Among 8 films with (11-20) faces that contain arsenic, one with an electron affinity of 3.898 eV is sought. The tolerance is 0.040 eV. Calculations use r2SCAN in VASP and cover one candidate per run. Each crystal structure was first relaxed with LDA. The present values were calculated afterwards.

Earlier calculations give the band gap for every candidate. The table lists them.

| candidate | crystal structure | film | band gap (eV) |
|---|---|---|---|
| AlGa4As3P2(11-20) | R3m | 5.9 Å | 0.479 |
| AlInAsP(11-20) | R3m | 10.1 Å | 1.133 |
| B3SbAsP(11-20) | P3m1 | 6.8 Å | 0.522 |
| In3AsP2(11-20) | P3m1 | 8.3 Å | 1.520 |
| Al2AsP(11-20) | P3m1 | 3.9 Å | 2.433 |
| Ga2In2As3P(11-20) | R3m | 8.2 Å | 1.394 |
| SrAgAs(11-20) | P6_3/mmc | 6.7 Å | 0.164 |
| AlGaSbAs(11-20) | P3m1 | 8.3 Å | 1.299 |

Earlier results cover films with (11-20) faces that contain arsenic. Within this group, the electron affinity is mostly smaller when the band gap is larger. This trend guides the next choice.

The search starts with AlGa4As3P2(11-20). The calculated electron affinity is 4.932 eV. Since the value is too high, Al2AsP(11-20) follows. Its band gap of 2.433 eV is larger. The calculation gives 3.651 eV. Too low. The next pick is Ga2In2As3P(11-20), whose band gap is smaller, at 1.394 eV. It gives 3.859 eV. Ga2In2As3P(11-20) meets the target with 3.859 eV. The search took three runs.